This section determines, by PBEsol calculations in the unnamed plane-wave code, the biaxial strain in the (001) plane for which the band gap of SrTiO3 (cubic perovskite) is 1.82 eV, within 0.02 eV. The setting can take only the values 0, +1.5, +3 and +4.5 %, and no others are available for calculation.

A first calculation at 0 % gives a value of 1.85 eV.

At the limit of the range the value obtained was higher than required. The search therefore moves inward to +3 %, for which the calculation gives 1.71 eV.

Since the target falls between the values at 0 % and +3 %, a run is made at +1.5 %, which lies between these settings. It yields 1.77 eV.

For 0 % the result was 1.85 eV, the closest obtained to the target of 1.82 eV. It nevertheless lies outside the tolerance, as does the result for the other neighbouring setting, and no setting between 0 % and +1.5 % is available. Linear interpolation between them gives about +0.6 %.

A complete list of the runs, in the order in which they were made, is given in the table below.

```json
[
  {"strain (%)": 0, "band gap (eV)": 1.85},
  {"strain (%)": 3, "band gap (eV)": 1.71},
  {"strain (%)": 1.5, "band gap (eV)": 1.77}
]
```